For ZnCdW2O8 (P2) we search for the biaxial strain in the (100) plane that gives a volume per atom of 11.693 Å³ within 0.010 Å³. Each run is a PBEsol calculation in VASP. Calculations can be done at -0.8, 0, +0.8 and +1.6 %, and at no other setting.

The first run, at 0 %, gives 11.785 Å³. The value so far is too high. Since stretching a crystal usually gives it more volume, the next setting to try is -0.8 %, which gives 11.698 Å³. That is close enough to 11.693 Å³ to count, so the search ends after two runs.